Goal: a volume per atom of 10.625 Å³ (within 0.004 Å³) for FeNi3 (Cu3Au type), reached by changing the strain along [111] under uniaxial stress. Calculations were done with PBEsol in VASP 6.6.1. The possible settings were 0, +0.5, +1 and +1.5 %, and runs were restricted to these.

At 0 %, the first calculation gave 10.596 Å³. Because stretching a crystal usually gives it more volume and the last result was too low, the next setting followed directly: +0.5 %. Its run gave 10.624 Å³. This was close enough to 10.625 Å³, which ended the search after two runs.